### Search over strain along [010] under uniaxial stress for a target transverse strain of Zn4TeSe2S (Cm)

This search looked for the strain along [010] under uniaxial stress that brought the transverse strain of Zn4TeSe2S (Cm) to -0.3 %, within 0.1 %, using PET-OMat-S calculations in UPET. The settings open to the runs were limited to -2.4, -1.2, +1.2 and +2.4 %.

The first calculation was done at +2.4 % and gave -0.7 %.

The value so far was too low. Since a crystal that is stretched in one direction usually shrinks across it, the next run used +1.2 %, which gave -0.3 %. That value was close enough to -0.3 %, and the search stopped there, having taken two runs.